Among 11 bismuth-doped crystals, which has a substitution energy of 1.648 eV, within 0.300 eV? To find out, we calculated the substitution energy of one candidate at a time with PBEsol in the unnamed plane-wave code.

From earlier calculations, the distance to the site's neighbours of each candidate is known. We list these values here.

\begin{tabular}{lrrr}
\hline
candidate & crystal structure & defect & mean distance to neighbours (Å) \\
\hline
CoNi2S4 & spinel & Bi-doped, cell of 28 atoms & 2.557 \\
Si3SnO8 & Immm & Bi-doped, cell of 48 atoms & 2.111 \\
InAgSe2 & R-3m & Bi-doped, cell of 52 atoms & 2.952 \\
Zr2Ti3N5 & R-3m & Bi-doped, cell of 40 atoms & 2.362 \\
HfTi3O8 & Cm & Bi-doped, cell of 36 atoms & 2.177 \\
TiV3O8 & C2/m & Bi-doped, cell of 36 atoms & 2.248 \\
Sn3PbTe4 & Cmmm & Bi-doped, cell of 32 atoms & 3.141 \\
NbC & rock salt & Bi-doped, cell of 32 atoms & 2.329 \\
VCo2Sn & Heusler & Bi-doped, cell of 32 atoms & 2.617 \\
LaNiAuSn2 & Cmme & Bi-doped, cell of 30 atoms & 2.815 \\
SiGe4 & I-4m2 & Bi-doped, cell of 30 atoms & 2.721 \\
\hline
\end{tabular}

In earlier results for bismuth-doped crystals, the distance to the site's neighbours and the substitution energy mostly move in opposite directions, so that a larger distance to the site's neighbours goes with a lower substitution energy. We use this to pick candidates.

1. For the first candidate, Bi-doped Sn3PbTe4, the calculation yields a substitution energy of 0.686 eV.
2. Too low a value calls for a smaller distance to the site's neighbours. The next candidate is Bi-doped InAgSe2, at 2.952 Å, and it gives 1.337 eV.
3. A straight line through the last two results puts the target at a distance to the site's neighbours of about 2.862 Å. Of the candidates left, Bi-doped LaNiAuSn2 comes nearest (2.815 Å), and it gives 0.494 eV.
4. For Bi-doped LaNiAuSn2, the value moved away from the target instead of toward it. Clearly the distance to the site's neighbours is not the only factor, but the search goes on. Since the result is too low, we moved to a smaller distance to the site's neighbours and calculated Bi-doped SiGe4 (2.721 Å), obtaining 1.210 eV.
5. Fitting a straight line to the last two results gives a distance to the site's neighbours of about 2.663 Å for the target. The next candidate is Bi-doped VCo2Sn (2.617 Å), the nearest one remaining, which gives 1.782 eV.

This crystal is the one we were looking for, and the search ends here.